## Finding the strain along [100] under uniaxial stress that gives GeO2 (rutile) a chosen volume per atom

We want to find the strain along [100] under uniaxial stress at which GeO2 (rutile) has a volume per atom of 9.46 Å³, with a tolerance of 0.01 Å³. To do this, we run PBEsol calculations in VASP at several settings. Keep in mind that the search is limited to the settings -2, -1, 0, +1 and +2 %, because runs can only be carried out at these.

At 0 %, the starting point, the calculation yields 9.43 Å³.

The result so far is too low. Since stretching a crystal usually gives it more volume, the next setting should lie on the side that corrects this, so we ran +1 %, which gave 9.46 Å³. The value is within the tolerance, which completes the search after two runs.